Which pressure gives Ti (fcc) a lattice parameter a of 4.0613 Å, to within 0.0060 Å? This is determined by calculations with SevenNet-l3i5 in SevenNet 0.13.0. Runs are possible at 0, 4, 8 and 12 GPa only.

Starting at 0 GPa gives 4.1080 Å.

The search moves to 4 GPa, because the value is too high and pressure usually shortens the lattice parameters. At 4 GPa the result is 4.0610 Å. This matches the target within tolerance. Two runs in total.